Using SevenNet-l3i5 in SevenNet, we will calculate the density of 12 crystals that contain silicon one by one until we find one at 9.60 g/cm³, allowing a deviation of 0.30 g/cm³.

As a starting point, the known mean atomic mass of every candidate is listed in the table below.

\begin{tabular}{lrr}
\hline
candidate & structure & mean atomic mass (u) \\
\hline
Mg2Zn2SiGeO8 & Imm2 & 29.1 \\
TiNbSi4 & F222 & 42.2 \\
ZnSiO3 & Pbcm & 28.3 \\
Ru4SiPb & P-6m2 & 106.6 \\
SiGe & NiAs type & 50.4 \\
RbAlSiO4 & P6\_3 & 29.2 \\
Mg2SiGeO6 & R3 & 24.5 \\
Hf2Si2SO7 & Cm & 46.4 \\
Co2IrSi6 & P-3m1 & 53.2 \\
Si2Sn3C & I-4m2 & 70.7 \\
Pd2SiGe & P2\_1/m & 78.4 \\
Zr3SiO8 & Amm2 & 35.8 \\
\hline
\end{tabular}

Here a trend helps: among crystals that contain silicon, a higher mean atomic mass mostly goes with a higher density, according to earlier results. This guides which candidate to try next. The first candidate is TiNbSi4, and its density comes out as 4.83 g/cm³. That falls short, so the next candidate is Pd2SiGe, with a higher mean atomic mass of 78.4 u. Its result is 8.15 g/cm³. Because the result is too low, we choose Ru4SiPb, whose mean atomic mass of 106.6 u is higher. Its result is 11.68 g/cm³. After three runs, it is time to take stock. The rule behind the search, together with the results we have, places the wanted mean atomic mass between 78.4 u and 106.6 u. No candidate that is still untried lies in that range. Of everything computed, Pd2SiGe came nearest, at 8.15 g/cm³.